Which share of Sn replaced by Pt gives SnS2 (CdI2 type) a lattice parameter c of 5.347 Å, within 0.040 Å? Runs with r2SCAN+D3(BJ) in VASP settle it. The available settings are 0, 25, 50, 75 and 100 %, and no others.

At 50 %, the first result is 5.556 Å.

Too high. With a single point the direction is unknown, so we try 0 %, which gives 5.945 Å.

A straight line through the last two results points to roughly 77 %. We take 75 %, the nearest setting available, and get 5.355 Å.

That meets the target 5.347 Å within the tolerance. Search complete after three runs.